Results of the band gap search over crystals that contain zinc

Among 10 crystals that contain zinc, I looked for one with a band gap of 1.013 eV, within 0.090 eV, calculating one at a time with PBEsol in FLEUR. These calculations start from structures that had already been relaxed with LDA. Below is the mean atomic mass of each candidate, which was known beforehand.

```
candidate	structure	mean atomic mass (u)
MnZnTe2	Pnnm	93.88
Mn6ZnAgN2	P4/mmm	53.09
ZnCd3Pt3Sn	Pmm2	138.32
ZnS	wurtzite	48.72
LiZnP	half-Heusler	34.43
Zr2Zn	I4/mmm	82.61
MgZn2S3	P3m1	41.87
MgZnCdHgTe4	I-4	114.14
ZnCdTe2	P-4m2	108.25
GdZn	CsCl type	111.31
```

Among crystals that contain zinc, a higher mean atomic mass has mostly gone with a smaller band gap in earlier results. That steered which candidate I picked next. I started with MgZnCdHgTe4, which gave 0.819 eV. To bring the value up, I chose ZnCdTe2, with a lower mean atomic mass of 108.25 u, and it gave 0.961 eV. That puts it within the tolerance, so I stopped the search with this crystal.